Screening films with (11-20) faces by electron affinity

Search across 15 films with (11-20) faces. Target electron affinity: 4.470 eV ± 0.100 eV. Each candidate is run with PBE+D3 in SIESTA. Geometry came from a prior PBE relaxation.

Band gap of the candidates, from earlier calculations:

```
candidate           crystal structure    film  band gap (eV)
Al2InN3(11-20)                   P3m1   6.5 Å          1.280
Ga5As3P2(11-20)                   R3m   4.0 Å          1.787
Al5As4P(11-20)                    R3m   6.0 Å          0.315
AlN(11-20)                   wurtzite   4.7 Å          2.068
Al4BiSbAs2(11-20)                 R3m  10.7 Å          0.377
AlGa3Sb2As2(11-20)               P3m1   4.2 Å          1.639
Cs3HBr2(11-20)                  P-6m2   7.3 Å          2.718
MgZnO2(11-20)                    P3m1   4.9 Å          2.270
InBSbP(11-20)                    P3m1   7.9 Å          0.861
NaLaSeO(11-20)                    R3m  16.0 Å          1.855
InGaZnO4(11-20)                   R3m   5.0 Å          1.130
AlInCdO4(11-20)                   R3m   8.4 Å          1.093
GaInAsP(11-20)                   P3m1   4.1 Å          1.928
Zn2TeS(11-20)                     R3m   8.2 Å          2.128
Al3As2P(11-20)                   P3m1   6.0 Å          0.305
```

For films with (11-20) faces, a larger band gap has mostly gone with a smaller electron affinity in earlier results. That trend steers the selection.

Starting point Al5As4P(11-20), result 4.951 eV. This is too high, so a crystal with a larger band gap comes next: InBSbP(11-20), whose band gap is 0.861 eV. It gives 3.747 eV. A straight line through the last two results puts the target at a band gap of about 0.533 eV. Closest remaining: Al4BiSbAs2(11-20) (0.377 eV), giving 4.141 eV. After three runs, the search stops here. The trend in the results and the search rule place the wanted band gap between 0.315 eV and 0.377 eV, and no untried crystal has a value there. The nearest was Al4BiSbAs2(11-20)'s, at 4.141 eV.